I was looking for one among 10 crystals of three elements with an effective hole mass of 1.765 mₑ, to within 0.080 mₑ. Each candidate was calculated in turn in CP2K using PBEsol. I used structures that had been relaxed beforehand with r2SCAN.

The table below lists the minimum direct gap of each candidate, taken from earlier calculations.

| candidate | minimum direct gap (eV) |
|---|---|
| CaAg2O2 (I4_1/amd) | 1.2 |
| TiZnN2 (P3m1) | 1.3 |
| TaVO5 (P2_1/m) | 1.7 |
| LaScSe3 (Pnma) | 1.3 |
| SiGe3O8 (P2/m) | 2.1 |
| Zn3HgS4 (P3m1) | 0.7 |
| Sr3Ta2O8 (R-3m) | 4.0 |
| HfSn3O8 (P2) | 2.3 |
| MgNb2S4 (Pnnm) | 0.9 |
| Si2GeN4 (R3m) | 2.6 |

In earlier results for crystals of three elements, the effective hole mass was mostly larger when the minimum direct gap was larger, which I used to pick the next candidate.

The search began with TiZnN2, for which I got 0.399 mₑ. That was too low, so I took a crystal with a larger minimum direct gap next: Si2GeN4, with a minimum direct gap of 2.6 eV. It gave 0.825 mₑ. Too low, so I moved to a larger minimum direct gap and tried Sr3Ta2O8, whose minimum direct gap is 4.0 eV. The result was 2.138 mₑ. After three runs, I stopped the search with nothing found. The target was 1.765 mₑ. The results and the search rule put the wanted minimum direct gap between 2.6 eV and 4.0 eV, and no candidate left untried had a minimum direct gap there. The nearest we got was Sr3Ta2O8, with 2.138 mₑ.